Search over biaxial strain in the (001) plane for a specified band gap of LaClO (P4/nmm)

The task is to find the biaxial strain in the (001) plane at which the band gap of LaClO (P4/nmm) reaches 6.56 eV, to within 0.03 eV. Calculations with HSE06@PBE in GPAW 26.7.0 are used to answer it. Before these calculations, all structures had been relaxed using PBE. Calculations can only be run at the following settings: -3, -1.5, 0, +1.5 and +3 %.

At 0 % the result is 6.39 eV.

That is too low. To establish the direction, a second run at +1.5 % was made, giving 6.55 eV.

This is within tolerance of the target, so the search ends after two runs.